We look for the biaxial strain in the (010) plane at which the band gap of YScAlN3 (Imm2) reaches 0.395 eV, within 0.007 eV, using PBEsol in VASP 6.6.1. The available settings are -3, -2, -1 and 0 %, and runs are limited to these.

The first run, at 0 %, gives 0.463 eV.

Because the first run already sat at one end of the range and came out too high, the search can only move to one side. With -2 %, the result is 0.396 eV.

This lies within the tolerance of the target, so the search ends after two runs.